### Screening films with (001) faces by ionisation energy

The question was which of 11 films with (001) faces has an ionisation energy of 7.3 eV, within 0.1 eV. I calculated the ionisation energy one candidate at a time with PBEsol in CP2K 2026.2. All structures had been relaxed beforehand with PBE. I have listed the band gap for every candidate below, as known from earlier calculations.

| candidate | crystal structure | film | band gap (eV) |
|---|---|---|---|
| SnSe(001) | rock salt | 9.1 Å | 0.31 |
| HfO2(001) | Pbca | 15.3 Å | 3.71 |
| ScAlO3(001) | C2/m | 17.3 Å | 3.34 |
| RbBiO2(001) | C2/c | 7.6 Å | 1.94 |
| SrMoO4(001) | I4_1/a | 9.1 Å | 3.68 |
| TiO2(001) | C2/m | 12.7 Å | 2.45 |
| Na3PSe4(001) | P-42_1c | 11.2 Å | 1.44 |
| LuTaO4(001) | P2/c | 7.9 Å | 3.10 |
| MgTi2O5(001) | Cmcm | 5.1 Å | 2.69 |
| NaMgAs(001) | P4/nmm | 21.6 Å | 0.86 |
| Ba2HfO4(001) | I4/mmm | 6.8 Å | 2.70 |

For films with (001) faces, previous results suggest that the band gap and the ionisation energy mostly rise together. Candidates with a larger band gap should therefore have a higher ionisation energy, and I chose on that basis.

The first candidate was Na3PSe4(001), and its ionisation energy came out as 5.5 eV. With the result too low, Ba2HfO4(001) came next because of its larger band gap (2.70 eV). It gave 3.6 eV. Against the rule of thumb, Ba2HfO4(001) took the result further from the target, which shows that the band gap isn't all that matters. Since the result was too low, I moved to a crystal with a larger band gap, HfO2(001) (3.71 eV), and got 7.3 eV. That matches the target of 7.3 eV, so the search among the crystals ended here after three runs.